**A target maximum zone-centre phonon frequency without LO shift among crystals of space group P3m1**

Using PET-OMat-S+D3(BJ) in UPET 0.3.1, we work through 11 crystals of space group P3m1, one at a time, in search of a maximum zone-centre phonon frequency without LO shift of 284 cm⁻¹ within 9 cm⁻¹. The following table shows the volume per atom of each candidate, taken from earlier calculations.

<table>
<tr><th>candidate</th><th>volume per atom (Å³)</th></tr>
<tr><td>Hf2Sn2SeS7</td><td>22.53</td></tr>
<tr><td>Ga3InSe2S2</td><td>24.18</td></tr>
<tr><td>CdHgSeS</td><td>27.33</td></tr>
<tr><td>ZrHfSnS6</td><td>21.98</td></tr>
<tr><td>Ga4B2Sb3As3</td><td>22.47</td></tr>
<tr><td>Zn3CdSe2S2</td><td>22.40</td></tr>
<tr><td>TiSnSe2S2</td><td>22.17</td></tr>
<tr><td>ZnCdSeS</td><td>23.91</td></tr>
<tr><td>SnSeS</td><td>24.13</td></tr>
<tr><td>Be2BiI</td><td>25.19</td></tr>
<tr><td>Ga2TeSe</td><td>27.10</td></tr>
</table>

Among crystals of space group P3m1, a larger volume per atom mostly goes with a lower maximum zone-centre phonon frequency without LO shift, according to earlier results. The search uses this to pick the next candidate.

The search starts at Ga3InSe2S2, whose maximum zone-centre phonon frequency without LO shift is 318 cm⁻¹. This is too high, so we turn to a crystal with a larger volume per atom: Be2BiI, with 25.19 Å³, which gives 502 cm⁻¹. The result for Be2BiI moves away from the target, against the rule of thumb, so the volume per atom does not decide the matter on its own. We continue with CdHgSeS, whose volume per atom is larger at 27.33 Å³, because the last result is too high. This yields 246 cm⁻¹. The last two results, joined by a straight line, point to a volume per atom of about 27.01 Å³. Among the candidates left, Ga2TeSe with 27.10 Å³ is nearest, and its result is 286 cm⁻¹. The result matches the target within the tolerance, which identifies this crystal as the one sought.